This section finds the pressure at which Ba2HfTiO6 (P4mm) has a lattice parameter c of 4.073 Å, within 0.009 Å. The runs use r2SCAN in VASP 6.6.1. The available runs are limited to 0, 5, 10 and 20 GPa.

Starting at 5 GPa, the value is 4.101 Å.

So far the value is too high. It is known that pressure usually shortens the lattice parameters. The search therefore moves to 10 GPa, which gives 4.057 Å. Between 5 GPa and 10 GPa there is no further setting. The target of 4.073 Å falls between their results, but neither lies within the tolerance. So the search stops here. The closer one is 10 GPa, giving 4.057 Å. A linear estimate places the target at about 8.2 GPa.